Target: a volume per atom of 11.64 Å³ for Sc4InN5 (I4/m), give or take 0.02 Å³. The setting to find is the biaxial strain in the (100) plane. Calculations are done with PBE in VASP. The available settings are -2.4, -1.6, -0.8 and 0 %. There are no runs at any other setting.

First run, at 0 %: 11.84 Å³. Current value: too high. The physics says that stretching a crystal usually gives it more volume, so the next setting is -1.6 %, and it yields 11.59 Å³. The results at -1.6 % and 0 % bracket the target. We try -0.8 %, which lies between them: 11.71 Å³. The search ends without a match. The target of 11.64 Å³ falls between the results for -1.6 % and -0.8 %, which are neighbours, but both miss the tolerance. -1.6 % comes closest with 11.59 Å³. Interpolating linearly gives about -1.27 % for the target.

Here are all the runs from above, in the order they were done.

```
strain (%),volume per atom (Å³)
0,11.84
-1.6,11.59
-0.8,11.71
```